Search for a target bulk modulus among crystals that contain magnesium

Among 13 crystals that contain magnesium, the one with a bulk modulus of 62.8 GPa, within 4.0 GPa, is sought. Candidates are calculated one after another with PBEsol, using the unnamed code. For each candidate, the formation energy has been determined in earlier calculations:

| candidate | formation energy (eV/atom) |
|---|---|
| MgZn5Te5S (P3m1) | -0.48 |
| CaMg2Hg3O6 (C2/m) | -1.65 |
| MgCu4P2 (P4_2/mnm) | -0.26 |
| Mg2ZnCdO4 (C2/m) | -1.92 |
| MgZn2Cd3Te6 (P31m) | -0.45 |
| Mg2InN (R-3m) | -0.50 |
| CaMgZnO3 (P3m1) | -2.23 |
| MgZr2P3Cl (P4/mmm) | -1.07 |
| Mg2Zn2CdO5 (Imm2) | -1.83 |
| Mg2Sc6C (Fm-3m) | -0.20 |
| MgWN2 (P6_3/mmc) | -1.05 |
| Mg3SnO (Pm-3m) | -1.09 |
| MgAg (CsCl type) | -0.25 |

Previous results for crystals that contain magnesium show formation energy and bulk modulus varying in opposite directions in most cases, those with a higher formation energy having a lower bulk modulus. This was used to direct the search.

The first candidate is Mg2ZnCdO4, with a calculated bulk modulus of 158.4 GPa. Since the result is too high, MgWN2 is chosen next for its higher formation energy of -1.05 eV/atom. Its calculated value is 273.1 GPa. The calculation for MgWN2 moved the result away from the target, in contradiction to the rule of thumb. The formation energy alone does not decide the outcome, and further candidates are calculated. To lower the result, a candidate with a higher formation energy is selected: MgAg (-0.25 eV/atom), giving 72.4 GPa. A linear estimate from the last two results places the target near a formation energy of -0.21 eV/atom. The closest remaining candidate is Mg2Sc6C (-0.20 eV/atom), which gives 62.7 GPa. As the result lies within the tolerance, the search ended with this crystal.